Sought: a crystal among 11 crystals of space group Pmm2 whose band gap is 4.313 eV, within 0.100 eV. The band gap is obtained with mBJ in VASP, for one candidate at a time. The structures used here were obtained beforehand by relaxation with PBEsol. Below, the mean atomic mass, already known for every candidate, is listed.

| candidate | mean atomic mass (u) |
|---|---|
| CaTi2SnO6 | 35 |
| Sc2AlInN4 | 36 |
| GeSn3O8 | 46 |
| HfSi2GeO8 | 36 |
| Ca2ZrSnO6 | 39 |
| HfPbSO2 | 90 |
| ScNbPb2O6 | 65 |
| CaMgAsI | 67 |
| AlGa3Sb4 | 90 |
| Ba2LaTaO6 | 69 |
| GaTlAsP | 95 |

For crystals of space group Pmm2, earlier results indicate that the band gap mostly falls as the mean atomic mass rises. Candidates were therefore chosen on this basis.

First, ScNbPb2O6 is calculated, giving a band gap of 2.785 eV.

The last value lies below the target. Moving to a lower mean atomic mass, Ca2ZrSnO6 (39 u) is calculated, and 4.257 eV is obtained.

The search ends with Ca2ZrSnO6, which gives 4.257 eV. Two runs were needed.